A target effective hole mass among crystals of three elements

This brief searches 8 crystals of three elements for an effective hole mass of 0.150 mₑ within 0.020 mₑ. Candidates are calculated one by one with PBEsol in VASP 6.6.1. Below is the band gap of each candidate, taken from earlier calculations.

| candidate | band gap (eV) |
|---|---|
| CsAuBr3 (I4/mmm) | 0.4 |
| Ga2HgTe4 (I-4) | 0.7 |
| SiCO4 (P2_1) | 6.3 |
| Al5Sb2P3 (I-4m2) | 0.8 |
| BeCd2Se3 (I-4m2) | 1.0 |
| Na2PdC2 (P-3m1) | 0.7 |
| PbSeO4 (C2/c) | 3.3 |
| AlGa2N3 (P6_3mc) | 2.5 |

For crystals of three elements, earlier data link a larger band gap to a larger effective hole mass in most cases, and this steers the selection.

1. Starting with Na2PdC2, the calculated effective hole mass is 0.740 mₑ.
2. Above target. Next is CsAuBr3, whose band gap is smaller, at 0.4 eV. It returns 0.137 mₑ.

The search ends with this crystal, which meets the target after two runs.